**Picking one of the crystals that contain gold by its maximum zone-centre phonon frequency without LO shift**

The aim is to find, among 10 crystals that contain gold, one with a maximum zone-centre phonon frequency without LO shift of 538 cm⁻¹, to within 20 cm⁻¹. Candidates are calculated one after another with MACE-MPA-0, using MACE 0.3.16.

We already have the mean atomic mass for all candidates, as listed here.

| candidate | structure | mean atomic mass (u) |
|---|---|---|
| NdNiAuSi3 | P-6m2 | 80.7 |
| Ni3AuSn2 | P-3m1 | 101.7 |
| AlAu2BiO4 | P-3m1 | 86.7 |
| La2AlAgAu4 | R-3m | 150.1 |
| Zr2Au | I4/mmm | 126.5 |
| Au3Pd | Cu3Au type | 174.3 |
| Ni2AuBi | F-43m | 130.8 |
| LaAuO2 | Pnnm | 92.0 |
| AgAuRh2 | P2/m | 127.7 |
| TlAuP2 | R3m | 115.8 |

Among crystals that contain gold, a higher mean atomic mass has mostly gone with a lower maximum zone-centre phonon frequency without LO shift in earlier results. The search uses this to pick candidates.

Candidate 1 is La2AlAgAu4. The calculation gives 227 cm⁻¹.

That is below the target, so the next candidate has a lower mean atomic mass: LaAuO2, at 92.0 u. It gives 535 cm⁻¹.

This crystal is the one that was looked for, so the search stops here.